# Setting the strain normal to the plane of SnSiO4 (Cmmm) by adjusting the biaxial strain in the (001) plane

For SnSiO4 (Cmmm), I determine with rigid-ion Morse calculations in LAMMPS the biaxial strain in the (001) plane at which the strain normal to the plane comes to -1.122 % within 0.100 %. Only the settings -1.5, -0.75, +0.75 and +1.5 % could be computed, so the answer has to be chosen from among them.

A first calculation at +0.75 % results in -0.542 %. At this point my result was too high. It is known that a crystal that is stretched in a plane usually gets thinner across it, so the next setting I chose was +1.5 %, and it yielded -1.059 %. The result agrees with -1.122 % within the tolerance, which concluded the search. In total I made two runs.